The target is a volume per atom of 9.356 Å³ (within 0.005 Å³) for Si2GeSnO8 (Pmmm). Calculations with PBEsol in GPAW locate the required strain along [010] under uniaxial stress. Runs are available at 0, +0.5, +1 and +1.5 % and at no intermediate values.

Starting from +1.5 %, the result is 9.448 Å³.

The value so far is too high. Since stretching a crystal usually gives it more volume, the next run uses +1 % and gives 9.415 Å³.

Next comes 0 %, the setting closest to the linear estimate of about +0.11 %. It gives 9.354 Å³.

Agreement with the target of 9.356 Å³ is within the tolerance, which concludes the search after three runs.